This entry searches 8 crystals that contain strontium for a maximum zone-centre phonon frequency without LO shift of 513.7 cm⁻¹. A deviation of 30.0 cm⁻¹ is accepted. Each candidate is calculated in turn with MACE-MPA-0 in MACE.

The table below lists one value per candidate. That value is the volume per atom, taken from earlier calculations.

| candidate | volume per atom (Å³) |
|---|---|
| SrCaScIrO6 (F-43m) | 12.945 |
| SrCa2Ni3O6 (Cmmm) | 12.636 |
| SrMnIn2 (I4/mmm) | 26.751 |
| SrCaAg4O4 (C2) | 18.441 |
| SrCaScTcO6 (F-43m) | 12.945 |
| BaSrSn (Imm2) | 43.138 |
| Sr2HfSnO6 (Fm-3m) | 13.948 |
| Sr2Zr3SnO9 (P4/mmm) | 14.745 |

Among crystals that contain strontium, a larger volume per atom mostly goes with a lower maximum zone-centre phonon frequency without LO shift. This rule comes from earlier results. It is used to pick the next candidate. The first candidate is Sr2HfSnO6. Its maximum zone-centre phonon frequency without LO shift comes out as 789.2 cm⁻¹. This is above the target. The next candidate should have a larger volume per atom. The choice is SrMnIn2 (26.751 Å³), which gives 155.3 cm⁻¹. If the last two results are joined by a straight line, the target corresponds to a volume per atom of roughly 19.512 Å³. Among those not yet calculated, SrCaAg4O4 (18.441 Å³) is nearest, and the result is 498.3 cm⁻¹. This is the crystal sought. The search stops after three runs.